We want to know at which biaxial strain in the (111) plane the mean nearest-neighbour distance of ErSb (rock salt) reaches 3.1284 Å, within 0.0010 Å. We answer this with PBE calculations in VASP. Runs are available at -2, -1, 0, +1 and +2 % and at no other settings.

The search opens with a run at 0 %, which gives 3.1222 Å. The value obtained so far is too low. Since stretching a crystal usually moves its atoms apart, the next run uses +1 %, which gives 3.1284 Å. This is within the tolerance, so the search is complete.